## Searching crystals that contain titanium for a chosen formation energy

The task is to find a crystal with a formation energy of -0.527 eV/atom, within 0.020 eV/atom. There are 12 crystals that contain titanium to choose from. We calculate them one by one with PET-OMat-S in UPET. The mean nearest-neighbour distance of every candidate is known from earlier calculations. Here they are.

```
candidate	mean nearest-neighbour distance (Å)
HfTiSi2Ge2 (P2)	2.62
TiNi3Ru3W (Pmm2)	2.61
Hf2Ti2VN5 (I4mm)	2.12
TiAu3 (I4/mmm)	2.86
Zr3TiAl3Si (Pm)	2.84
TiAl4Ni (Amm2)	2.60
ScHf3Ti4Si8 (Pm)	2.53
TiNiPtRu (P4mm)	2.59
ZrTiSiGe (Pmmm)	2.70
Ti4Co7Si3Ge3 (R3m)	2.40
BaTiTe2H2 (Pmm2)	2.36
Zr3TiAl3Sn (Pm)	2.92
```

Among crystals that contain titanium, a larger mean nearest-neighbour distance mostly goes with a higher formation energy. Earlier results show this. It guides our choice. We begin with Hf2Ti2VN5 and obtain -1.620 eV/atom. This lies below the target. So we move to a larger mean nearest-neighbour distance. Zr3TiAl3Si has 2.84 Å and gives -0.449 eV/atom. This is too high. So we pick a crystal with a smaller mean nearest-neighbour distance: ZrTiSiGe, with 2.70 Å. It gives -0.516 eV/atom. This is the crystal we want. It took three runs to find it.